# Looking through crystals of space group C2/m that contain chlorine for a set value of maximum atomic spin moment

This search goes through 10 crystals of space group C2/m that contain chlorine one at a time, calculating the maximum atomic spin moment with rVV10 in the unnamed code, until one reaches 2.5 μB within 0.1 μB. The table below gives the mean nearest-neighbour distance of every candidate, taken from earlier calculations.

```
candidate   mean nearest-neighbour distance (Å)
CdNiCl4                                  2.4804
FeCl2                                    2.4766
MnNiBr2Cl2                               2.5172
MoCl3                                    2.4332
MgMnBr2Cl2                               2.5985
MnZnCl4                                  2.5129
MnZnBr2Cl2                               2.5596
MnCoBr2Cl2                               2.5442
VCl2                                     2.4843
MnFeCl4                                  2.5083
```

For crystals of space group C2/m that contain chlorine, earlier data show a larger maximum atomic spin moment mostly accompanying a larger mean nearest-neighbour distance. That trend informs which candidate comes next.

We begin with MgMnBr2Cl2. Its maximum atomic spin moment is calculated as 4.4 μB.

Too high. Moving to a smaller mean nearest-neighbour distance, we try MnNiBr2Cl2 (2.5172 Å), which gives 4.3 μB.

Above target, hence a candidate with a smaller mean nearest-neighbour distance: MoCl3, with 2.4332 Å, giving 1.3 μB.

By a linear estimate the target sits at a mean nearest-neighbour distance of about 2.4668 Å, so the next candidate is FeCl2, with 2.4766 Å, the nearest of those left. Result: 3.4 μB.

No match found over four runs. The search rule, taken with the results to date, points to a mean nearest-neighbour distance between 2.4332 Å and 2.4766 Å for the crystal we are after. None of the candidates not yet tried lies in that interval. The closest was FeCl2, at 3.4 μB.